Task: among 13 crystals of space group R3m, find one with an elastic constant C33 of 431.7 GPa to within 10.0 GPa. Candidates are calculated one after another with MACE-MPA-0 in MACE. From earlier calculations we already know the mean nearest-neighbour distance for every candidate. Here they are:

```
candidate   mean nearest-neighbour distance (Å)
GaInAs2                                  2.5400
Si4SnC5                                  1.9178
YSc2AlN4                                 2.2250
ZrVSiN                                   2.2427
CsLuBr2Cl2                               2.8698
Mg4TeSe3                                 2.6219
In3B2Sb4P                                2.4351
Ti2Co7Mo4                                2.4684
Mg2Zn3Se4S                               2.4735
AlInBi2                                  2.8234
Al5As4P                                  2.4461
In5Au2Sb7                                2.8038
Al8C4S3O                                 1.9933
```

Earlier results for crystals of space group R3m show that those with a larger mean nearest-neighbour distance mostly have a lower elastic constant C33, which helps pick the next candidate.

Run 1 is GaInAs2, and the elastic constant C33 comes out as 105.2 GPa.

Below target. Next is Al8C4S3O, with a smaller mean nearest-neighbour distance (1.9933 Å). Result: 118.9 GPa.

That falls short. Trying a smaller mean nearest-neighbour distance with Si4SnC5 (1.9178 Å) gives 433.7 GPa.

Good enough. Si4SnC5 comes out at 433.7 GPa, so we stop here after three runs.